We search 10 crystals of space group R-3m for a longitudinal speed of sound of 5.9 km/s, within 0.2 km/s, calculating one candidate at a time with MACE-MPA-0 in MACE.

The table lists the mean nearest-neighbour distance of every candidate, taken from earlier calculations.

```
candidate   mean nearest-neighbour distance (Å)
GeB4                                     1.8588
Cu3AgO2                                  1.9102
Zr2HfNbO8                                2.1900
Co3Ge2Se2                                2.4045
Zr3Hf2C5                                 2.3418
CaLi4ZnSn2                               2.8028
Mn2CdFe4Pb                               2.6530
Mg6CdO7                                  2.1448
Mg3ZnSi2O8                               1.8005
KDyTe2                                   3.2212
```

For crystals of space group R-3m, earlier results link a larger mean nearest-neighbour distance to a lower longitudinal speed of sound in most cases. We let this steer the search.

We begin the search with Cu3AgO2 and obtain 3.5 km/s.

The value is too low. Next comes Mg3ZnSi2O8, whose mean nearest-neighbour distance of 1.8005 Å is smaller, and it gives 8.7 km/s.

Linear estimate: a mean nearest-neighbour distance of about 1.8596 Å. Among the remaining crystals, GeB4 (1.8588 Å) comes nearest, and its result is 8.0 km/s.

The three runs do not produce a match. We expect the wanted crystal to have a mean nearest-neighbour distance between 1.8588 Å and 1.9102 Å, based on the results so far and the guiding rule, yet no untried candidate falls between these values. The closest result remains 8.0 km/s, for GeB4.